For GeBr4 (P2_1/c), the pressure is varied until the density is 4.7 g/cm³ within 0.1 g/cm³. All runs use rev-vdW-DF2 in Quantum ESPRESSO 7.5. Calculations can be run at 0, 1, 2 and 3 GPa only.

At 0 GPa the result is 3.8 g/cm³. The current value is too low. It is known that pressure raises the density. The next setting is therefore 1 GPa, giving 4.2 g/cm³. By a straight line through the last two runs, the target lies near 2.2 GPa. At 2 GPa, the nearest available setting, the result is 4.5 g/cm³. Taking the last two runs as a straight line, the target falls at about 2.7 GPa. The closest setting available, 3 GPa, yields 4.7 g/cm³. This meets the target within the tolerance. The search ends after four runs.